Band gap of Cd2TeSe (R3m) as a function of biaxial strain in the (0001) plane

The aim is to find the biaxial strain in the (0001) plane at which Cd2TeSe (R3m) has a band gap of 0.82 eV, within 0.01 eV. Method: GLLB-SC in GPAW. The crystal structures were relaxed beforehand with PBEsol. The available settings are 0, +1, +2 and +3 %, and no others can be run.

The first run, at +1 %, gives 0.86 eV. The result is too high, and a single run cannot tell which way to move. At 0 % it is 0.82 eV. That result is close enough to 0.82 eV. The search stops after two runs.